To establish the pressure at which the lattice parameter c of TaB2 (P6/mmm) equaled 3.291 Å to within 0.002 Å, a series of r2SCAN calculations was run in the unnamed code. Only the settings 0, 2, 4 and 8 GPa were available for the calculations.

A first calculation was performed at 0 GPa and yielded 3.309 Å. Because pressure usually shortens the lattice parameters and the last result was too high, the search proceeded to 2 GPa. This run gave 3.301 Å. A straight line through the last two runs reached the target at about 4.5 GPa. The nearest available setting, 4 GPa, gave 3.292 Å. With this value within the tolerance, the search ended.